Which of 11 crystals that contain silicon had an elastic constant C11 of 401.3 GPa, to within 10.0 GPa, was determined by calculating one candidate at a time with SevenNet-l3i5 in SevenNet.

The following table gives the mean nearest-neighbour distance of the candidates, as found in earlier calculations.

| candidate | structure | mean nearest-neighbour distance (Å) |
|---|---|---|
| ZrSi7C8 | R3m | 1.914 |
| Cu3Si4O12 | Im-3 | 1.815 |
| Mo3SiC2 | P6_3/mmc | 2.220 |
| CoPtSi2Ge2 | R-3m | 2.376 |
| Si9Sn7 | R3m | 2.525 |
| NbSiC2 | P-4m2 | 1.964 |
| TaNbSiC | R3m | 2.327 |
| Zr10AlSi6Sn | P-31m | 2.782 |
| Si3Ge5Sn2 | I-4m2 | 2.478 |
| SiC | zinc blende | 1.897 |
| LuFe6Si3Ge3 | P-6m2 | 2.454 |

Among crystals that contain silicon, a larger mean nearest-neighbour distance had mostly gone with a lower elastic constant C11 in earlier results, and the candidates were chosen accordingly. Calculation began with NbSiC2, whose elastic constant C11 came out at 305.7 GPa. Since the value was below the target, the search moved to a smaller mean nearest-neighbour distance with Cu3Si4O12, at 1.815 Å, which gave 395.6 GPa. This crystal was the one sought, and no further candidates were examined.